For Al4SbAs3 (Amm2), we seek the share of As replaced by P that brings the lattice parameter b to 8.116 Å, allowing a deviation of 0.010 Å. The values come from Quantum ESPRESSO 7.5 calculations with PBE. Calculations are available at 0, 33.3, 66.7 and 100 % and at no other settings.

At 33.3 %, the starting point, the result is 8.203 Å. With only one value, and that one above the target, the direction of the next step is not yet known. A run at 100 % is therefore added, giving 8.044 Å. A linear estimate from the last two results puts the target near 70 %. The closest setting that can be used is 66.7 %, where the result is 8.117 Å. The target of 8.116 Å is thereby met within the tolerance, after three runs in all.